## Choosing the biaxial strain in the (001) plane that gives FeNi (P4/mmm) a target density

The biaxial strain in the (001) plane is varied until the density of FeNi (P4/mmm) lies within 0.007 g/cm³ of 8.341 g/cm³. The density is obtained with EAM in LAMMPS 22 Jul 2025. Only the settings -1.5, -0.75, 0, +0.75 and +1.5 % are available for calculation.

Starting at 0 %, the result is 8.390 g/cm³.

The search has so far given a value that is too high. We used the fact that stretching a crystal usually lowers its density to choose the next setting. That setting is +1.5 %. The result is 8.339 g/cm³.

The deviation from 8.341 g/cm³ is within the tolerance. In total, the search took two runs.

Interpolating between the runs, the exact target of 8.341 g/cm³ lies at about +1.441 %.